Calculations with rev-vdW-DF2 in Quantum ESPRESSO are made, one candidate after another, to find which of 16 crystals that contain tungsten reaches a formation energy of −0.40 eV/atom within 0.04 eV/atom. The table below gives, for each candidate, the mean nearest-neighbour distance obtained in earlier calculations.

| candidate | structure | mean nearest-neighbour distance (Å) |
|---|---|---|
| WSe3 | P4/mbm | 2.310 |
| Nb2W2Te3Se5 | P3m1 | 2.628 |
| WMoSe4 | P-3m1 | 2.540 |
| WS2 | P6_3/mmc | 2.417 |
| WAsF | P-6m2 | 2.480 |
| NbW2MoTe8 | Pmm2 | 2.748 |
| W3SnTe2Se6 | P-6m2 | 2.644 |
| WMoS4 | P-6m2 | 2.415 |
| W2MoSnS8 | P-6m2 | 2.461 |
| TaAlW | P-6m2 | 2.684 |
| WTeS | P-3m1 | 2.538 |
| NbW3Se8 | P-6m2 | 2.559 |
| NbWSe4 | Cm | 2.556 |
| NbWSe2S2 | P3m1 | 2.489 |
| W2Mo2Te7Se | Pm | 2.712 |
| NbReW2Te8 | Pmm2 | 2.738 |

Within crystals that contain tungsten, earlier calculations show that a higher formation energy mostly accompanies a larger mean nearest-neighbour distance. Candidates are chosen with this in mind.

Starting with NbW2MoTe8, one obtains a formation energy of −0.17 eV/atom.

Since the value is too high, TaAlW is calculated next, its mean nearest-neighbour distance (2.684 Å) being smaller. The result is 0.21 eV/atom.

The result for TaAlW moved away from the target, contrary to the rule of thumb. The mean nearest-neighbour distance is therefore not the only factor, and the search continues. As the result exceeds the target, the next candidate should have a smaller mean nearest-neighbour distance. WAsF, with 2.480 Å, gives −0.40 eV/atom.

Its value lies within the tolerance, and this crystal is accordingly the one that was sought. The search required three runs.